Searching crystals that contain palladium for a target maximum atomic spin moment

We search 12 crystals that contain palladium for a maximum atomic spin moment of 0.6 μB, with a tolerance of 0.1 μB. Candidates are calculated one by one using PBEsol in Quantum ESPRESSO. For each candidate the volume per atom is already known from previous calculations, as shown below.

| candidate | structure | volume per atom (Å³) |
|---|---|---|
| FePd | R-3m | 13.330 |
| Ni3Pd | Pmmm | 11.559 |
| Fe2CoPd | R-3m | 12.160 |
| FePd6Sb | P4/mmm | 15.009 |
| Li3PdOs3O8 | R-3m | 10.213 |
| CoNi2Pd2 | I4mm | 12.211 |
| Co3Pd | Cu3Au type | 11.606 |
| Co2Pd | Immm | 11.979 |
| MnGaPd2 | Heusler | 14.163 |
| Co4Pd | I4/mmm | 11.350 |
| NiPd3 | Cu3Au type | 13.690 |
| Zr2FePd3 | R-3m | 16.305 |

For crystals that contain palladium, earlier results link a larger volume per atom to a larger maximum atomic spin moment in most cases. The choice of candidates follows this rule.

First we calculate CoNi2Pd2: the maximum atomic spin moment is 1.9 μB.

The result exceeds the target. We pick a crystal with a smaller volume per atom, Li3PdOs3O8 at 10.213 Å³, and obtain 0.7 μB.

The result matches the target of 0.6 μB, so this is the crystal sought. The search ends after two runs.